### Finding a crystal with the wanted formation energy among crystals that contain niobium

This page follows a search among 12 crystals that contain niobium for a formation energy of -0.693 eV/atom, within 0.070 eV/atom. Each candidate gets its own r2SCAN calculation in VASP. For each candidate we already know the mean atomic mass, as listed below.

```
candidate           mean atomic mass (u)
TiNb2CN2 (I4/mmm)                  45.62
Ta2Nb3C2N3 (Amm2)                  70.67
Sc2TaNbN4O2 (Amm2)                 45.18
Ta3Nb4VC5N3 (Cm)                   66.72
YNbN2 (P3m1)                       52.46
TaNbW2S2O6 (Cm)                    66.80
Nb2Pd3Se8 (Pbam)                   87.45
TiNbWN3 (Pm)                       61.11
NbWO4 (Pmn2_1)                     56.79
TaNbW2Si6Ge2 (Pm)                  79.61
ZrTiNb2N4 (R3m)                    47.62
Ti2NbVO8 (C222)                    30.63
```

The choice of candidates follows earlier results for crystals that contain niobium, in which those with a higher mean atomic mass mostly show a higher formation energy. First comes TaNbW2S2O6, with a result of -1.886 eV/atom. The result is too low. Next comes Nb2Pd3Se8, whose mean atomic mass is higher at 87.45 u, and it yields -0.732 eV/atom. This is the crystal we look for, and no further candidates are needed.